Which of these 8 crystals of space group R3m that contain carbon has a basal-plane Drude plasma energy of 3.246 eV, within 0.070 eV? I answered this with PBEsol calculations in VASP 6.6.1, one candidate after another. The volume per atom of each candidate is known from earlier calculations:

```
candidate,volume per atom (Å³)
Hf3CN,14.0
NbCrCN,9.7
TiNbAsC,13.6
NbSiC2,12.1
HfVMoC2,11.8
TiMoC,12.4
ZrNbCN,11.5
HfTaVC2,12.2
```

In earlier results for crystals of space group R3m that contain carbon, the volume per atom and the basal-plane Drude plasma energy mostly move in opposite directions, with a larger volume per atom usually meaning a lower basal-plane Drude plasma energy. This guides my choice.

1. For ZrNbCN, the first candidate, I get 6.795 eV.
2. The result is too high. Next is Hf3CN, whose volume per atom is larger at 14.0 Å³, and it gives 3.292 eV.

This is the crystal I was looking for.